# Finding a target Young's modulus among crystals of space group Pmma

Which of 11 crystals of space group Pmma has a Young's modulus of 126.2 GPa, within 9.0 GPa? The Young's modulus is calculated with SevenNet-l3i5 in SevenNet, one candidate at a time. For each candidate, the formation energy is known from earlier work. The table collects these results.

```
candidate  formation energy (eV/atom)
Ni2CuGe2                      −0.2424
TaNbC2                        −0.4895
CrFeTe2                        0.0224
ZnCdSnO4                      −1.4150
TaNbP2                        −0.6176
SiSn                           0.1309
HfRuSi2                       −0.5493
Sr2SiGeO6                     −2.4374
NiCuSn2                       −0.1342
YScAl4                        −0.5251
Fe2CoNi                       −0.0854
```

Earlier work on crystals of space group Pmma shows a trend. A higher formation energy mostly comes with a lower Young's modulus. The next candidate is chosen with this in mind. The first candidate is NiCuSn2. Its Young's modulus comes out at 53.2 GPa. Since the result is too low, TaNbP2 comes next. Its formation energy of −0.6176 eV/atom is lower. The calculation gives 110.3 GPa. This is too low. So a crystal with a lower formation energy is next: ZnCdSnO4, with a formation energy of −1.4150 eV/atom. It gives 125.2 GPa. This is the crystal that was sought.